### Searching crystals of space group P-3m1 for a chosen minimum optical phonon frequency

The task: find, among 8 crystals of space group P-3m1, a crystal whose minimum optical phonon frequency comes within 1 cm⁻¹ of 33 cm⁻¹. VASP 6.6.1 computes one candidate after the other with r2SCAN+D3(BJ).

The table below shows the mean nearest-neighbour distance of every candidate, taken from earlier calculations.

```
candidate	mean nearest-neighbour distance (Å)
ZrSnSe4	2.7001
HfTiS4	2.4788
Al2SeS	2.3726
Mg2Al2Te2S3	2.4191
WTeSe	2.6009
Mg2In2Te2S3	2.5621
Al2CdSnO6	1.9047
Mg2Ga2Te2S3	2.4271
```

Earlier data on crystals of space group P-3m1 suggest that the mean nearest-neighbour distance and the minimum optical phonon frequency move apart: a larger mean nearest-neighbour distance mostly comes with a lower minimum optical phonon frequency. The choice of candidates follows this.

The first candidate is Mg2Ga2Te2S3, and its minimum optical phonon frequency comes out at 37 cm⁻¹.

To bring the value down, we try HfTiS4, with a mean nearest-neighbour distance of 2.4788 Å, which is larger. It returns 32 cm⁻¹.

With that, the search finds its crystal and ends.